The aim is to find the biaxial strain in the (001) plane at which IrRuSiGe (P4mm) has a Fermi velocity of 5.457 ×10⁵ m/s, to within 0.070 ×10⁵ m/s. Each trial setting is calculated with LDA using FLEUR MaX-R8.1. All calculations start from structures previously relaxed with PBEsol. Runs are available at -1, -0.5, 0, +0.5 and +1 % and at no other settings.

The first run, at +1 %, gives 4.323 ×10⁵ m/s.

With the starting setting at the edge of what is available and its result below the target, the search can only proceed in one direction. It moves to +0.5 %, where the calculation returns 4.610 ×10⁵ m/s.

At -1 %, the available setting closest to the linear estimate of -0.98 % from the last two runs, the result is 5.661 ×10⁵ m/s.

Fitting a straight line through the last two runs, we expect the target near -0.71 %. The closest setting available is -0.5 %, and there the result is 5.308 ×10⁵ m/s.

The target of 5.457 ×10⁵ m/s is bracketed by the results of the adjacent settings -1 % and -0.5 %, and neither result lies within the tolerance. This ends the search without a match. The best available is -0.5 %, with 5.308 ×10⁵ m/s, while a straight line between the two results gives about -0.71 % as the setting that would reach the target.